The question is at which pressure the lattice parameter a of Al2Au (antifluorite) reaches 5.9313 Å, within 0.0060 Å. I answered it with MACE-MPA-0 calculations in MACE 0.3.16. Only the following settings are available for the runs: 0, 2.5, 5, 7.5 and 10 GPa.

The run at 0 GPa is the starting point, and it yields 6.0603 Å.

The value so far is too high. Since pressure usually shortens the lattice parameters, the next setting to try is 2.5 GPa, and that gives 6.0162 Å.

A linear estimate from the last two runs says about 7.3 GPa. So the next run is at 7.5 GPa, the nearest available, giving 5.9432 Å.

Moving on in the same direction, to 10 GPa, gives 5.9119 Å.

No setting hits the target. The neighbouring settings 7.5 GPa and 10 GPa give results on either side of 5.9313 Å, but neither is within the tolerance. The closer one is 7.5 GPa, with 5.9432 Å. A straight line between the two results reaches 5.9313 Å at about 8.5 GPa.

Below is a summary of every calculation mentioned above, listed in the order it was done.

```
pressure (GPa)   a (Å)
0               6.0603
2.5             6.0162
7.5             5.9432
10              5.9119
```